This search aims to find the biaxial strain in the (001) plane at which NbSiAs (P4/nmm) attains an in-plane stress of 6.04 GPa, to within 0.70 GPa, using r2SCAN calculations in the unnamed plane-wave code. Only the settings -2, -1, +1 and +2 % were available for the calculations, and any answer must be drawn from them.

Starting at −2 %, the calculation returns −7.69 GPa. The value so far was too low. Because more stretching needs more tensile stress, the next run used +1 %, which gave 3.36 GPa. A linear estimate from the last two runs points to about +1.7 %, so we run at +2 %, the closest available setting, and obtain 6.42 GPa. The result falls within the tolerance, which ends the search after three runs.